## Matching a set mean nearest-neighbour distance within crystals that contain zirconium

Candidates: 10 crystals that contain zirconium. Target: a mean nearest-neighbour distance of 3.01 Å, within 0.03 Å. Method WC, code GPAW 26.7.0, one candidate per run.

The mean atomic mass of each candidate is already known and is listed below.

| candidate | structure | mean atomic mass (u) |
|---|---|---|
| ZrS2 | fluorite | 51.78 |
| ZrCo6Si2Ge4 | P-6m2 | 60.89 |
| Zr3Al | Pm-3n | 75.16 |
| ZrSF2 | P4/mmm | 40.32 |
| ZrZn3 | Cu3Au type | 71.84 |
| BaZrSnPbO6 | F-43m | 65.05 |
| Sr2ZrTiO6 | I4/m | 41.03 |
| BaSrZr2O6 | Fm-3m | 50.34 |
| ZrMoC2 | P4/mmm | 52.80 |
| Zr2TiIn | P4/mmm | 86.28 |

In earlier results for crystals that contain zirconium, the mean nearest-neighbour distance is mostly larger when the mean atomic mass is higher. This is used to choose the next candidate.

For ZrZn3, the first candidate, the mean nearest-neighbour distance comes out as 2.83 Å. Too low. The next choice is Zr3Al, whose mean atomic mass is higher at 75.16 u. It yields 2.82 Å. Contrary to the rule of thumb, Zr3Al is further from the target than the previous candidate. The mean atomic mass is not the only factor. Since the value is below the target, a candidate with a higher mean atomic mass follows: Zr2TiIn, at 86.28 u. Result: 3.01 Å. This is the crystal that was looked for, after three runs.